## Se2C (P4_2/mnm): the pressure required for a prescribed lattice parameter a

The aim was to find the pressure that brings the lattice parameter a of Se2C (P4_2/mnm) to 5.5745 Å, within a tolerance of 0.0900 Å, on the basis of HSE06+D3 calculations carried out in VASP. Runs can be carried out only at 0, 1, 2, 3 and 4 GPa, with no intermediate settings.

We began at 1 GPa, which yields 5.3770 Å. With the current value too low, the choice of the next setting follows from the fact that pressure usually shortens the lattice parameters. Accordingly, 0 GPa is calculated next and yields 5.8220 Å. Although the target of 5.5745 Å falls between the results for 0 GPa and 1 GPa, which are neighbours among the available settings, neither lies within the tolerance. We therefore report 1 GPa as the closest setting, with 5.3770 Å. A straight line through the two results crosses the target at about 0.6 GPa.